The question is which of 13 crystals that contain oxygen reaches a volume per atom of 14.111 Å³, within 0.200 Å³. We answer it by calculating one candidate after the other with PET-OMat-S in UPET.

We start from the mean atomic mass of the candidates, known in advance and given in the following table.

\begin{tabular}{lrr}
\hline
candidate & structure & mean atomic mass (u) \\
\hline
NaLiTiCoO4 & Cm & 25.1 \\
Sr2RuBiO6 & Fm-3m & 58.1 \\
Ba2TaMnO6 & P4/mmm & 60.7 \\
Be3HgO4 & I-42m & 36.5 \\
BaZrHfPbO6 & Pmmm & 71.0 \\
Y2WSiO8 & I-4 & 43.1 \\
TiO & Pm-3m & 31.9 \\
Li2FeO3 & Cmc2\_1 & 19.6 \\
V3O2F4 & Pmn2\_1 & 29.0 \\
SrPdS2O & Cmcm & 54.8 \\
Sr2HfPbO6 & P4/mmm & 65.7 \\
WMoO6 & P-1 & 47.0 \\
CO2 & P6\_322 & 14.7 \\
\hline
\end{tabular}

For crystals that contain oxygen, earlier results suggest that mean atomic mass and volume per atom mostly rise together. A candidate with a higher mean atomic mass is therefore likely to have a larger volume per atom, and we choose accordingly.

The first candidate is TiO, and its volume per atom comes out as 11.252 Å³. Since we are below the target, we choose a crystal with a higher mean atomic mass. WMoO6, at 47.0 u, gives 14.031 Å³. This value is within the tolerance, so this crystal is the one we wanted.